### A crystal with a set shear modulus among crystals that contain oxygen

The aim is to find, among 16 crystals that contain oxygen, one with a shear modulus of 40 GPa, within 3 GPa. Candidates are calculated one by one with SevenNet-0+D3(BJ) in SevenNet. The formation energy of every candidate is known from earlier calculations:

```
candidate   structure  formation energy (eV/atom)
TaNbGa2O8          Cm                      −2.394
Ba2Hf2S5O      I4/mmm                      −2.242
MgZn4CdO6          C2                      −1.602
SiCO4          C222_1                      −1.887
BaSrZr2O6       Fm-3m                      −3.326
ScTaSi2O8       I-4m2                      −3.029
Bi3AsO7           P-1                      −1.359
LiInO2         P4/nmm                      −1.717
BaSi2O5          C2/m                      −2.786
LuIn3O6            R3                      −2.196
Bi4BrCl3O4       Amm2                      −1.428
Zr3HfO8          C2/c                      −3.458
La2ZrPbO6      P2_1/c                      −2.940
Si2GeSnO8        Cmm2                      −2.186
CdH2O2             Cm                      −1.136
Lu2AsPO8        I-4m2                      −2.829
```

The choice draws on earlier results for crystals that contain oxygen: there, a higher formation energy usually comes with a lower shear modulus.

For Si2GeSnO8, the first candidate, the shear modulus comes out as 131 GPa. Above the target. Next is CdH2O2, whose formation energy is higher at −1.136 eV/atom, giving 21 GPa. Linear estimate: a formation energy of about −1.317 eV/atom. Nearest remaining candidate: Bi3AsO7, at −1.359 eV/atom, giving 40 GPa. That matches the target of 40 GPa, so this is the crystal sought. The search ends after three runs.